The question here is which pressure brings the lattice parameter a of ZnAu2SiS4 (I-42m) to 5.234 Å, with a tolerance of 0.007 Å. The runs were done with PBEsol in the unnamed plane-wave code. Keep in mind that runs can be done only at 0, 2, 4 and 6 GPa.

Starting at 0 GPa, we get 5.288 Å. So far the result is too high, and pressure usually shortens the lattice parameters. That points to 4 GPa as the next setting. It gives 5.187 Å.

A linear estimate from the last two runs puts the target near 2.1 GPa. We run at 2 GPa, the closest setting available, and get 5.236 Å. This is within the tolerance, so the search ends here.